The strain along [111] under uniaxial stress is varied until the calculated density of Rh (fcc) comes within 0.01 g/cm³ of 12.50 g/cm³. All runs use PBEsol in SIESTA. Calculations can be carried out only at the following settings: -1.2, 0, +1.2 and +2.4 %.

At 0 %, the first run yields 12.59 g/cm³.
At this stage the result was too high. It is known that stretching a crystal usually lowers its density. Accordingly, the search moved to +1.2 %, where the calculated value was 12.50 g/cm³.
This result lies within the tolerance, and the search ended.